The search covers 9 crystals that contain tin for a maximum zone-centre phonon frequency without LO shift of 126 cm⁻¹, within 10 cm⁻¹. Each candidate is run separately with r2SCAN in VASP. Earlier calculations give the mean nearest-neighbour distance of each candidate:

| candidate | structure | mean nearest-neighbour distance (Å) |
|---|---|---|
| AgSn | WC type | 2.99 |
| ThPtSn | half-Heusler | 2.94 |
| SnPbSe2 | Pmm2 | 2.93 |
| Si5Sn | I-4m2 | 2.41 |
| CdAg2SnTe4 | I-42m | 2.79 |
| BaSnN3 | cubic perovskite | 2.31 |
| CoSn | NiAs type | 2.58 |
| SnPbSeS | Pmm2 | 2.86 |
| Ge3Sn | P3m1 | 2.52 |

Earlier results for crystals that contain tin show that a larger mean nearest-neighbour distance mostly goes with a lower maximum zone-centre phonon frequency without LO shift, which guides the choice. First candidate: ThPtSn, with a maximum zone-centre phonon frequency without LO shift of 142 cm⁻¹. To come down, the next choice is AgSn, whose mean nearest-neighbour distance of 2.99 Å is larger. It gives 128 cm⁻¹. The result meets the target of 126 cm⁻¹, which ends the search with this crystal.